**Searching among single layers for a crystal with a target in-plane Young's modulus**

The in-plane Young's modulus is to be calculated with r2SCAN in GPAW, one crystal at a time, until one of 9 single layers is found with a value of 71.14 N/m, within 3.00 N/m. Earlier calculations give the mean nearest-neighbour distance for every candidate, as the following table shows.

```
candidate  mean nearest-neighbour distance (Å)
Bi2S3                                   2.7816
SnSeS                                   2.6302
MoSeS                                   2.4511
Bi2Se3                                  2.9032
Bi2Te3                                  3.1032
PbCl2                                   2.9162
Ge2Bi2S5                                2.7175
HfSeS                                   2.5906
WTe2                                    2.7234
```

Among single layers, a larger mean nearest-neighbour distance has mostly gone together with a lower in-plane Young's modulus in earlier results. The search uses this as a guide. Candidate 1 is HfSeS, giving 79.65 N/m. The value is too high. We move to a larger mean nearest-neighbour distance and take SnSeS (2.6302 Å), which gives 69.16 N/m. The deviation is within the tolerance. The crystal sought has therefore been found after two runs.